This search looks for the share of Cl replaced by Br at which the volume per atom of HfTiCl8 (P2) comes to 30.861 Å³, within 0.200 Å³. Each run uses PBE+D3(BJ) in GPAW. Only the values 0, 12.5, 62.5, 75 and 100 % can be sampled in the calculations.

We start at 0 %. The result is 25.927 Å³. Run one used the outermost setting, and the value came out too low. The remaining settings are all on one side. The search moved to 62.5 %. This run gave 29.159 Å³. From a straight line through the last two points, the target lies at about 95 %. The run at 100 % gives 30.761 Å³. The result is within the tolerance, so the search stops. In total we made three runs.